For Si3Ge3N8 (R3), the goal is a band gap of 3.32 eV within 0.02 eV, and the biaxial strain in the (0001) plane that gives it is sought through PBEsol calculations in Quantum ESPRESSO. The crystal structures had been relaxed with LDA before these calculations. The available settings were limited to -1.6, -0.8, 0, +0.8 and +1.6 %.

The search begins at 0 %, with a result of 3.16 eV. The result lies below the target. To find out which way to move, the next run is made at +1.6 %, which gives 2.75 eV. From a linear estimate through the last two runs, the target lies near −0.62 %, so the next run is at −0.8 %, the closest setting available. It gives 3.25 eV. That step was in the right direction yet too small. Going further, to −1.6 %, gives 3.31 eV. Here the target of 3.32 eV is met within the tolerance, after four runs in total.